Target volume per atom for HfTi3AlN3 (P-3m1): search over strain along [0001] under uniaxial stress

For HfTi3AlN3 (P-3m1), we look for the strain along [0001] under uniaxial stress at which the volume per atom equals 12.25 Å³ to within 0.01 Å³. Each run uses PET-OMat-S in UPET 0.3.1. Only the settings 0, +1.2, +2.4 and +3.6 % can be computed, and the search is restricted to them.

The first run, at 0 %, gives 12.03 Å³. The value so far is too low. Since stretching a crystal usually gives it more volume, the next run moves to +1.2 %. It gives 12.10 Å³. A straight line through the last two runs reaches the target at about +3.8 %. The nearest available setting is +3.6 %, which gives 12.25 Å³. That meets the target of 12.25 Å³ within the tolerance. The search ends after three runs.